Here I determine, with PBEsol calculations in GPAW, the biaxial strain in the (001) plane at which CdAu10Sn (C2) has a strain normal to the plane of 1.174 % within 0.200 %. Runs were possible only at -1.5, -0.75, +0.75 and +1.5 %, so the answer is limited to these settings.

I start at +1.5 %, which gives −1.792 %. The last result was too low. Since a crystal that is stretched in a plane usually gets thinner across it, the target lies toward +0.75 %, and that run gave −0.932 %. A linear estimate from the last two runs puts the target near −1.09 %, so I run at −0.75 %, the closest available setting. It gives 1.083 %. With this, the search is done. The result is within the tolerance, and it took three runs.

For reference, here are all of these runs in the order in which I carried them out.

```
strain (%),normal strain (%)
1.5,-1.792
0.75,-0.932
-0.75,1.083
```